The question is at what strain along [100] under uniaxial stress the mean nearest-neighbour distance of Fe3Ni5PdPt3 (Pm) reaches 2.5396 Å, to within 0.0007 Å. It is answered by calculations with PBE in VASP. For reference, the available settings are 0, +0.5, +1 and +1.5 %, and no others.

The first run, at +1.5 %, gives 2.5469 Å. Because stretching a crystal usually moves its atoms apart, and the current value is too high, +1 % is the setting to try next. It gives 2.5441 Å. Drawing a straight line through the last two points puts the target near +0.20 %. We run the nearest available setting, 0 %, and get 2.5379 Å. The last two runs, joined by a straight line, point to roughly +0.27 %. Running at +0.5 %, the nearest available, gives 2.5412 Å. No setting hits the target. 0 % and +0.5 % are neighbours and 2.5396 Å lies between their results, but neither is within the tolerance. Closest is +0.5 % at 2.5412 Å. A straight line between the two reaches 2.5396 Å at about +0.26 %.